Among 12 crystals that contain calcium, the one with a formation energy of -3.388 eV/atom, within 0.100 eV/atom, is sought. The formation energy is calculated with PBEsol in VASP 6.6.1 for one candidate at a time. The mean atomic mass of each candidate is already known and is listed in the following table.

| candidate | structure | mean atomic mass (u) |
|---|---|---|
| Ca5MgSe6 | Cm | 58.21 |
| SrCaF4 | Imma | 33.95 |
| CaIn2Se4 | I-4 | 83.66 |
| Ca3HfCrO7 | I4mm | 38.56 |
| CaLaNi2S6 | Fm-3m | 48.87 |
| CaZr4O8 | R-3m | 41.00 |
| CaMg2CdS4 | Cm | 41.17 |
| CaLa2SnO6 | P2_1/c | 53.26 |
| CaCu2GeTe4 | I-42m | 93.77 |
| BaCaZr2O6 | Amm2 | 45.59 |
| Ca3CdPt3Pb | R-3m | 128.14 |
| CaHfSnPbO6 | F-43m | 64.05 |

In earlier results for crystals that contain calcium, the formation energy is mostly higher when the mean atomic mass is higher. The selection of candidates is based on this.

The calculation of Ca3CdPt3Pb is carried out first and gives -0.233 eV/atom.

A lower mean atomic mass is sought in the next candidate because the last result lies above the target. This leads to CaHfSnPbO6, with 64.05 u, which gives -2.429 eV/atom.

Drawing a straight line through the last two points, the target should sit near a mean atomic mass of 36.06 u. SrCaF4 is nearest among those left, with 33.95 u, and comes out at -3.951 eV/atom.

A linear estimate from the last two results places the target near a mean atomic mass of 45.08 u. The closest remaining candidate is BaCaZr2O6, at 45.59 u, which yields -3.334 eV/atom.

Since -3.334 eV/atom, obtained for BaCaZr2O6, is within the accepted tolerance, BaCaZr2O6 is taken as the result of the search.